## Determination of the pressure at which YScGa2N4 (Cm) reaches a target band gap

Target: band gap of YScGa2N4 (Cm) equal to 2.53 eV, tolerance 0.01 eV. Variable: pressure. Method: HSE06. Program: the unnamed code. The crystal structures were relaxed beforehand with PBE. Runs are available only at the following settings: 0, 3, 6 and 9 GPa.

First run: setting 0 GPa, result 2.31 eV.

Run 1 was made at an extreme setting, and its result was too low. The search therefore continues on one side only, with 6 GPa. Result: 2.53 eV.

This is within the tolerance, and the search ends.